The objective was a mean nearest-neighbour distance of 2.517 Å (tolerance 0.002 Å) for LaRu2P2 (I4/mmm), adjusted through the biaxial strain in the (110) plane. Runs were done in SIESTA 5.4.2 with WC. No runs could be made outside the settings -2.4, -1.2, 0, +1.2 and +2.4 %.

The first run, at 0 %, gave 2.513 Å.

Because stretching a crystal usually moves its atoms apart, and because the value so far was too low, the search continued with +1.2 %. This run gave 2.517 Å.

This satisfied the target value, 2.517 Å, within the tolerance. The search was stopped after two runs.